The task is to find the biaxial strain in the (0001) plane that gives Hf2MoCN2 (P3m1) a density of 12.06 g/cm³, to within 0.01 g/cm³. The density is calculated with PBE in CP2K. Calculations can be run only at the settings -1.5, -1, -0.5 and 0 %.

The search starts at 0 %, where the value is 11.91 g/cm³. The current value is too low. Since stretching a crystal usually lowers its density, the setting should move accordingly. The next run uses −1 %. Its value is 12.06 g/cm³. This value is close enough to the target of 12.06 g/cm³. No further run is needed.